### Screening point defects in crystals that contain selenium by change in volume per atom

Among 13 point defects in crystals that contain selenium, one with a change in volume per atom of -3.754 %, within 0.200 %, was sought. Candidates were calculated one after another with PET-OMat-S+D3(BJ) in UPET.

The table below records the distance to the site's neighbours of each candidate, taken from earlier calculations.

| candidate | crystal structure | defect | mean distance to neighbours (Å) |
|---|---|---|---|
| BiSbTe2Se | R3m | 14.3% As | 2.962 |
| Mo2TeSe2S | P3m1 | 12.5% Sb | 2.804 |
| TiSe5 | Cmcm | 10% Te | 2.723 |
| In4TeSeS2 | P3m1 | P-doped, −1.5% biaxial strain in the (0001) plane, cell of 32 atoms | 2.507 |
| Mo4Se3S5 | P3m1 | Bi-doped, cell of 36 atoms | 2.769 |
| Ga4Te3Se | P3m1 | Cd-doped, cell of 32 atoms | 2.726 |
| Mo2SeS3 | Pmn2_1 | 16.7% P | 2.429 |
| WMoTeSe3 | P3m1 | P-doped, cell of 24 atoms | 2.448 |
| ZrSnSeS3 | P3m1 | Bi-doped, cell of 24 atoms | 2.721 |
| ZrHf4Se10 | P-3m1 | 10% Sb | 3.017 |
| ZrHfSe2S2 | P-3m1 | Cl-doped, cell of 24 atoms | 2.686 |
| WTeSe | P3m1 | Sc-doped, cell of 36 atoms | 2.644 |
| Ga4SeS3 | P3m1 | Cl-doped, cell of 32 atoms | 2.529 |

Earlier data on point defects in crystals that contain selenium linked a larger distance to the site's neighbours with a larger change in volume per atom in most cases. This relation, limited to point defects in crystals that contain selenium, directed the search.

Candidate 1, TiSe5 with 10% Te, gave a change in volume per atom of 2.116 %. Since the value exceeded the target, Mo2SeS3 with 16.7% P was chosen for its smaller distance to the site's neighbours of 2.429 Å. Its result was -3.658 %. This was the crystal sought, and the search for -3.754 % ended after two runs.